## Tuning the in-plane stress of HfO2 (Pca2_1) through the biaxial strain in the (001) plane

In this example we search for a value of the biaxial strain in the (001) plane. At that value, the in-plane stress of HfO2 (Pca2_1) should be -4.29 GPa, give or take 0.90 GPa. We use PBE in VASP for every run. Only the following settings can be chosen for a run: -2, -1, +1 and +2 %.

First we try +2 %. We obtain 7.34 GPa. The current value is too high. Here the physics helps, since more stretching needs more tensile stress. The next setting is therefore -1 %. It gives -4.65 GPa. This value lies within the tolerance. The search ends after two runs.